For SiO2 (P3_221), the biaxial strain in the plane normal to [001] is sought that gives a band gap of 5.64 eV, with a tolerance of 0.01 eV. All runs use PBE in the unnamed plane-wave code. Calculations can be carried out at the following settings only: 0, +0.75, +1.5, +2.25 and +3 %.

Starting at +3 %, the calculation yields 5.50 eV. Since the result at the extreme setting was already too low, the search continues on the one remaining side with +2.25 %, which gives 5.55 eV. Drawing a straight line through the two latest results puts the target near +0.90 %, so the next run is at +0.75 %. It gives 5.64 eV. With this result inside the tolerance, the search is concluded.